Finding the pressure at which AlB7P2N6 (Pm) reaches a target density

This section determines which pressure brings the density of AlB7P2N6 (Pm) to 2.251 g/cm³ within 0.030 g/cm³, using GFN1-xTB in tblite 0.8.0. Calculations are available only at 0, 0.5, 1 and 1.5 GPa.

At 0 GPa, the starting point, the value is 2.157 g/cm³. So far the value is too low. It is known that pressure raises the density. The next run accordingly used 1 GPa and obtained 2.414 g/cm³. A linear estimate from the last two runs places the target near 0.37 GPa. The closest setting that can be used is 0.5 GPa, and it yields 2.318 g/cm³. The neighbouring settings 0 GPa and 0.5 GPa give results on either side of 2.251 g/cm³, both outside the tolerance. No setting in the search satisfies it. The best available is 0.5 GPa, with 2.318 g/cm³, while a linear estimate puts the target at about 0.29 GPa.